For Ca4Bi2O (I4/mmm), the share of Bi replaced by As is to be found at which the lattice parameter a equals 4.68 Å within 0.01 Å. To this end, a series of calculations is performed in VASP 6.6.1 with r2SCAN. Runs were possible at 0, 25, 50, 75 and 100 % only, and the discussion below is confined to these settings.

The first calculation, at 75 %, gives 4.59 Å. The result is too low. Since one run alone does not indicate the direction in which to proceed, a further calculation follows at 25 %, which yields 4.68 Å. As this value is within the tolerance of the target, the search is concluded, having required two runs in total.